Which of 10 crystals that contain sulfur reaches a minimum direct gap of 1.8 eV within 0.1 eV? I address this with rev-vdW-DF2 calculations in VASP 6.6.1, one candidate after another. Before these calculations, I relaxed the crystal structures with a different method, PBEsol.

I use the known mean atomic mass of the candidates, given below, to guide the search.

```
candidate    structure  mean atomic mass (u)
ZnS          NiAs type                 48.72
Nb2S5             Pmmn                 49.44
K2Hg3Ge2S8          C2                 72.11
Li2HgSnSe3S         Cm                 75.27
Ga2S3               Cc                 47.13
Pb6Te3Se2S        P3m1                151.33
Pb2SeS            R-3m                131.36
ZnPbS2             R3m                 84.17
CsNbS3            Amm2                 64.40
ZnS             P6_3mc                 48.72
```

Since earlier results for crystals that contain sulfur mostly pair a higher mean atomic mass with a smaller minimum direct gap, I use the mean atomic mass to pick which candidate to try. I begin with Nb2S5 and find a minimum direct gap of 0.8 eV. The result falls short of the target. I therefore choose Ga2S3, whose mean atomic mass is lower at 47.13 u, and obtain 1.8 eV. This crystal is the one sought, as its value is close enough to 1.8 eV to meet the tolerance.